On the Young's modulus of crystals that contain tin and the choice of a crystal with a set value

Among 10 crystals that contain tin, a crystal with a Young's modulus of 79 GPa, within 4 GPa, was sought by calculating the Young's modulus of one candidate after another with PET-MAD-S 1.6 in UPET. The candidates and their mean nearest-neighbour distance, as known from earlier calculations, are set out below.

```json
[
  {"candidate": "LaSnPb2 (P4/mmm)", "mean nearest-neighbour distance (Å)": 3.41},
  {"candidate": "TiSi2Ge4Sn (P-42m)", "mean nearest-neighbour distance (Å)": 2.46},
  {"candidate": "Sc2SnSe4 (I-4m2)", "mean nearest-neighbour distance (Å)": 2.68},
  {"candidate": "Al2CdSnSb4 (Cm)", "mean nearest-neighbour distance (Å)": 2.70},
  {"candidate": "Ge2SnN4 (Pm)", "mean nearest-neighbour distance (Å)": 1.88},
  {"candidate": "Zn2GeSnAs4 (I-4)", "mean nearest-neighbour distance (Å)": 2.47},
  {"candidate": "Ge3SnS4 (C2/m)", "mean nearest-neighbour distance (Å)": 2.60},
  {"candidate": "Si4Ge6SnPb (Pmm2)", "mean nearest-neighbour distance (Å)": 2.44},
  {"candidate": "Na6WSnO8 (P2)", "mean nearest-neighbour distance (Å)": 2.08},
  {"candidate": "ZnIrRuSn (P4mm)", "mean nearest-neighbour distance (Å)": 2.66}
]
```

Among crystals that contain tin, a larger mean nearest-neighbour distance has in earlier results mostly gone with a lower Young's modulus, which served as a guide in choosing the next candidate.

Starting with ZnIrRuSn, the calculation gives a Young's modulus of 228 GPa. As the value is above the target, Al2CdSnSb4 is chosen next for its larger mean nearest-neighbour distance of 2.70 Å, and it gives 56 GPa. The value being too low, the search turns to Sc2SnSe4, which has a smaller mean nearest-neighbour distance (2.68 Å). Its calculated value is 77 GPa. This crystal is therefore the one that was sought, and the search ended there.